## Choosing one of the crystals of space group R3m by its longitudinal speed of sound

Among 16 crystals of space group R3m, I searched for the one whose longitudinal speed of sound is 3.829 km/s, with a tolerance of 0.200 km/s. I calculated the longitudinal speed of sound for each candidate in turn using PET-OMAD-S in UPET 0.3.1. From earlier calculations, I already knew the volume per atom of each candidate. These values are listed here:

| candidate | volume per atom (Å³) |
|---|---|
| ZnInSbTe | 31.497 |
| Be4CdS5 | 15.996 |
| Ti2Mo2CN3 | 9.696 |
| CuGePS | 18.442 |
| Mg2ZnCd4Se7 | 26.733 |
| B5As2PN2 | 10.026 |
| Al3InBAs5 | 22.059 |
| In5As2P3 | 26.510 |
| MgCdS2 | 23.627 |
| CaZrPN | 16.377 |
| In7SbAs5P | 28.680 |
| TiVMoC2 | 10.895 |
| PtPbTeSe | 24.228 |
| AlB3As2P2 | 14.619 |
| Al3In2As2P3 | 23.346 |
| VWCN | 9.519 |

My choice was guided by a trend in earlier results for crystals of space group R3m: those with a larger volume per atom mostly have a lower longitudinal speed of sound.

I started with MgCdS2, which gave 4.774 km/s. The value was too high. I therefore picked Mg2ZnCd4Se7, with a larger volume per atom of 26.733 Å³, and got 3.770 km/s. That meets the target of 3.829 km/s within the tolerance, so this is the crystal I wanted, found after two runs.